### HfTi2Pb3O9 (Cmmm): the pressure at which a target density is reached

The question is at which pressure the density of HfTi2Pb3O9 (Cmmm) reaches 9.05 g/cm³, within 0.02 g/cm³. It is answered by PBEsol calculations in VASP 6.6.1. Only the settings 0, 2, 4, 6 and 8 GPa can be used for the runs.

First, 8 GPa is tried. This gives 9.44 g/cm³. Because pressure raises the density, a value that is too high indicates on which side the next setting should lie. The setting 6 GPa was taken and yielded 9.36 g/cm³. A straight line through the last two runs reaches the target at about −1.7 GPa. The nearest available setting, 0 GPa, gives 9.06 g/cm³. This result is accepted, as it falls within the tolerance of the target. The search required three runs.